This section searches 12 crystals that contain bismuth for one with a formation energy of −1.0187 eV/atom to within 0.0900 eV/atom, calculating the formation energy of each candidate in turn with LDA in VASP. Earlier calculations give the following values of the volume per atom for the candidates.

| candidate | volume per atom (Å³) |
|---|---|
| KHf2BiO6 (Fm-3m) | 13.3 |
| BiClO (P4/nmm) | 17.7 |
| NaLi2Bi (Heusler) | 19.6 |
| NaNbBi2O6 (P4mm) | 14.4 |
| Ba2Bi2Se5 (P-3m1) | 30.4 |
| TaPb2BiO6 (P4/mmm) | 14.6 |
| LaAl2BiO6 (Imm2) | 10.5 |
| K2SnBiAsS6 (P3) | 25.2 |
| Mg2PbBiBr3 (P4/mmm) | 29.2 |
| BaBiClO2 (Cmcm) | 20.7 |
| MgMn2BiSb (P3m1) | 19.3 |
| Ba4BiSb (I4mm) | 41.0 |

For crystals that contain bismuth, earlier results indicate that the formation energy is mostly higher when the volume per atom is larger. This is used to select candidates.

Starting with NaNbBi2O6 gives −2.0011 eV/atom. This is too low, so a crystal with a larger volume per atom is next: BaBiClO2, with a volume per atom of 20.7 Å³. It gives −2.2920 eV/atom. For BaBiClO2 the value departs from the target despite its volume per atom. Factors other than volume per atom play a role, and the search goes on. Since the result falls short of the target, the search turns to Ba2Bi2Se5, whose volume per atom is larger, at 30.4 Å³. Its result is −1.0588 eV/atom. With a deviation from −1.0187 eV/atom inside the tolerance, this crystal is the one sought.